This memo tracks a search on BeS (zinc blende). The pressure is varied until the band gap is 3.51 eV within 0.01 eV. All runs use r2SCAN+D3(BJ) in GPAW. The run grid is fixed at 0, 3, 6 and 9 GPa. Points between these settings cannot be run.

Run 1 at 0 GPa gives 3.57 eV. The first run used a setting at the end of the range. Its result was too high. Only settings on one side remain. The next run uses 6 GPa. It gives 3.44 eV.

By a straight line through the last two results, the target lies at about 2.8 GPa. Closest setting: 3 GPa. It gives 3.51 eV. The result is close enough to 3.51 eV. The search ends here, after three runs.